The transverse speed of sound of 10 crystals that contain iodine is calculated one candidate at a time, with PET-MAD-S 1.6 in UPET 0.3.1, until one reaches 1.50 km/s within 0.03 km/s. The candidates and their known mean atomic mass are as follows.

```
candidate,structure,mean atomic mass (u)
Li3AuI4,I4/mmm,90.7
CsGeI2Br,Pmmm,107.8
Na3SI,Pm-3m,45.6
Cs2PtI6,Fm-3m,135.8
CsRbBa2I6,Pmn2_1,125.4
CsGeI2Cl,P4/mmm,99.0
Cs2IF,P4/mbm,102.9
Bi4SeS3I4,Pm,126.6
Li4AgI5,R-3m,77.0
NaAgICl,P4/mmm,73.3
```

The choice is guided by earlier results for crystals that contain iodine: a higher mean atomic mass usually comes with a lower transverse speed of sound.

1. NaAgICl is calculated first and gives 1.65 km/s.
2. The value lies above the target, so Li3AuI4 is chosen for its higher mean atomic mass, 90.7 u. It yields 1.49 km/s.

This meets the target within the tolerance, so the search ends here with this crystal.